## Solution: choosing the biaxial strain in its plane that gives CdF2 (single layer) its wanted ionisation energy

Using PW91 in SIESTA 5.4.2, runs at several settings of biaxial strain in its plane are made until the ionisation energy of CdF2 (single layer) lies within 0.010 eV of 8.659 eV. At settings other than 0, +1, +2 and +3 %, no runs are possible.

Run one is made at 0 % and gives 8.921 eV. Result of the first run: too high, at an extreme setting. That leaves the settings on one side only. Next: +1 %, which gives 8.835 eV. A straight line through the last two runs reaches the target at about +3.0 %. The nearest available setting is +3 %, which gives 8.663 eV. The search therefore ends here, after three runs, with a result close enough to 8.659 eV.

The table below collects every run from the steps above, in the order they were carried out.

```
strain (%)  ionisation energy (eV)
0                            8.921
1                            8.835
3                            8.663
```